The target is a band gap of 3.421 eV, within 0.100 eV, and the candidates are 12 crystals that contain oxygen. Calculations with r2SCAN in GPAW 26.7.0 are run for one of them at a time.

Earlier calculations give the formation energy of each candidate, as listed below.

```
candidate     structure  formation energy (eV/atom)
InAgO              Cmme                      −0.346
SrO           NiAs type                      −2.868
K2WOF4             Cmcm                      −2.513
Cu2PbO2        I4_1/amd                      −0.672
Ba2SrTi3O9         Amm2                      −3.390
ZnCdO2             Cmmm                      −1.353
LuScAl2O6         I-42m                      −3.425
Ba2LaNbCu2O8     P4/mmm                      −2.574
KScSiO4            P6_3                      −3.059
Nb2O5              Pmmn                      −2.929
In4CO4           Cmc2_1                      −1.078
Sr3HfSn2O9         Cmmm                      −2.851
```

For crystals that contain oxygen, earlier results suggest that where the formation energy is higher, the band gap is mostly smaller. That points us toward the next candidate. The first candidate is SrO, and its band gap comes out as 3.553 eV. We are above the target, so we move to a higher formation energy and take Sr3HfSn2O9 (−2.851 eV/atom). The result is 3.401 eV. So this is the crystal in question, and no further candidates need to be checked.